## On the biaxial strain in the (11-20) plane needed for a given mean nearest-neighbour distance in Zn2SiSnO6 (R3)

To find the biaxial strain in the (11-20) plane that brings the mean nearest-neighbour distance of Zn2SiSnO6 (R3) to 1.864 Å within 0.001 Å, runs with PBEsol in the unnamed plane-wave code are made at several settings. Runs could be performed at 0, +1.2, +2.4 and +3.6 % and at no other settings.

The first run, at +1.2 %, gives 1.869 Å.

Here the value was too high, and stretching a crystal usually moves its atoms apart. The next setting chosen on that basis was 0 %, giving 1.864 Å.

The result falls within the tolerance, which concluded the search.